Going through crystals of two elements to match a net spin moment per atom

We're looking through 10 crystals of two elements for a net spin moment per atom of 1.6 μB, with a tolerance of 0.1 μB. The net spin moment per atom of each candidate is calculated with AM05 in SIESTA as we go. Just so it's clear where the structures come from, they had been relaxed with PBE beforehand, not with the method used for these values. Earlier calculations have the density of states near the Fermi level for all the candidates, listed below.

```
candidate           DOS within 0.2 eV of the Fermi level (states/eV per atom)
Co3Cu5 (P-6m2)                                                            1.3
FeNi2 (I4/mmm)                                                            0.9
Fe4Co (I4/mmm)                                                            0.6
FePd (P4/mmm)                                                             0.7
MnGa (P4/mmm)                                                             0.5
MnAu2 (I4/mmm)                                                            0.3
CoPd3 (Cu3Au type)                                                        1.7
VPd3 (Cu3Au type)                                                         1.2
Ru2Si (P6_3/mmc)                                                          1.4
FePd (R-3m)                                                               1.0
```

We can lean on earlier results here. For crystals of two elements, a higher density of states near the Fermi level mostly comes with a smaller net spin moment per atom. The search opens with Co3Cu5, with a net spin moment per atom of 0.6 μB. The result lies below the target. The next candidate therefore has a lower density of states near the Fermi level, namely FePd (P4/mmm) at 0.7 states/eV per atom, and gives 1.7 μB. Here we have it: this crystal is the one we wanted.